Minimum direct gap of MoTe2 (P6_3/mmc) as a function of biaxial strain in the (0001) plane

Calculations with Quantum ESPRESSO at the PBE+D2 level are used to find the biaxial strain in the (0001) plane at which MoTe2 (P6_3/mmc) has a minimum direct gap of 0.969 eV ± 0.008 eV. Input structures: relaxed with rev-vdW-DF2. Runs exist for -0.75, 0, +0.75 and +1.5 % only. Other settings are not covered.

The first run, at 0 %, gives 1.023 eV.

The value is above the target, and the direction of change is not yet known. A second run at +0.75 % gives 0.967 eV.

This value meets the target within the tolerance, and the search is finished after two runs.